## Selection by formation energy among crystals that contain bismuth

The task is to find which of 11 crystals that contain bismuth has a formation energy of -1.37 eV/atom, within 0.03 eV/atom. The formation energy is calculated for one candidate at a time with PBE+D3(BJ) in VASP.

The candidates and their mean nearest-neighbour distance, as obtained in earlier calculations, are as follows.

| candidate | structure | mean nearest-neighbour distance (Å) |
|---|---|---|
| Sc2Bi2Te3S3 | Cm | 2.72 |
| NbAlBi2Cl2 | P2/m | 2.67 |
| BiSbI3Cl3 | P3 | 2.83 |
| BiSbTe3 | R3m | 3.06 |
| LiBiCl4 | C2/m | 2.63 |
| TaBiSe4 | P-6m2 | 2.75 |
| Bi2Sb4Te7Se2 | C2/m | 3.01 |
| BiSbTe3 | P2/m | 3.05 |
| BiSbSe2S | R3m | 2.81 |
| Bi3Te2Se | P3m1 | 3.04 |
| AgBiPI | R3m | 2.81 |

For crystals that contain bismuth, previous results indicate that the formation energy is mostly higher when the mean nearest-neighbour distance is larger. This is used to order the candidates.

First, Bi2Sb4Te7Se2 was calculated, giving -0.20 eV/atom.

Too high. Following the rule of thumb, LiBiCl4 was chosen next for its smaller mean nearest-neighbour distance of 2.63 Å, and it gave -1.35 eV/atom.

The result matches the target of -1.37 eV/atom, so this is the crystal that was looked for. The search took two runs.